This search looked for the strain along [0001] under uniaxial stress that brought the minimum direct gap of AlBN2 (P3m1) to 4.90 eV, with a tolerance of 0.03 eV, using PBEsol in FLEUR. Only the settings -1.2, 0, +1.2 and +2.4 % were available for the runs.

The first run, at +2.4 %, gave 4.65 eV. The first run sat at one end of the range of settings and fell short of the target. With settings left on one side only, +1.2 % was chosen next. It gave 4.84 eV. The previous step moved in the right direction without reaching the target, so the search continued at 0 %, which gave 4.99 eV. Between the neighbouring settings 0 % and +1.2 % the result crossed the target of 4.90 eV, but neither setting gave a value within the tolerance, so no setting was found. The closest was +1.2 % at 4.84 eV. On a straight line between the two results, the target was reached at about +0.7 %.